Which share of Rb replaced by K puts the lattice parameter a of Rb2NiO2 (I4/mmm) at 3.9482 Å, within 0.0100 Å? Calculations with SevenNet-0+D3(BJ) in SevenNet 0.13.0 settle it. Runs are only available at 0, 25, 50, 75 and 100 %.

The first run, at 100 %, gives 3.8869 Å. The value from the first run, at the edge of the available settings, is too low. That leaves one direction only, and 50 % gives 3.9942 Å. Drawing a straight line through the last two results gives about 71 %. At 75 %, the closest setting, the result is 3.9438 Å. This is within the tolerance, and the search is done.